**Finding the strain along [010] under uniaxial stress that gives MgSn5O6 (Cm) a set mean nearest-neighbour distance**

We want to find the strain along [010] under uniaxial stress at which the mean nearest-neighbour distance of MgSn5O6 (Cm) reaches 2.1439 Å, within 0.0006 Å. We answer this with calculations using PBE in VASP. Only the following settings are possible for the runs: 0, +0.8, +1.6 and +2.4 %.

At 0 %, the first run gives 2.1406 Å. It is known that stretching a crystal usually moves its atoms apart. The current value is too low, so the next setting was +0.8 %. This run gave 2.1441 Å. This is within the tolerance, and the search is finished. To reach exactly 2.1439 Å, interpolation between the runs suggests a setting of about +0.754 %.